Finding the pressure that gives Si3N4 (I-43d) a target maximum zone-centre phonon frequency without LO shift

I wanted to find the pressure at which Si3N4 (I-43d) has a maximum zone-centre phonon frequency without LO shift of 938.35 cm⁻¹, give or take 3.00 cm⁻¹, and used PBEsol in Quantum ESPRESSO to get there. I can only run the calculations at 0, 4, 8, 12 and 16 GPa, so the answer has to come from one of those settings.

At 0 GPa the first calculation gives 922.29 cm⁻¹. A run at one limit of the range gave a value that is too low. The search can only move inward from there. Next comes 4 GPa, with a result of 939.54 cm⁻¹.

Since this is within the tolerance, I ended the search here. Between the runs, an interpolation puts exactly 938.35 cm⁻¹ at about 3.72 GPa.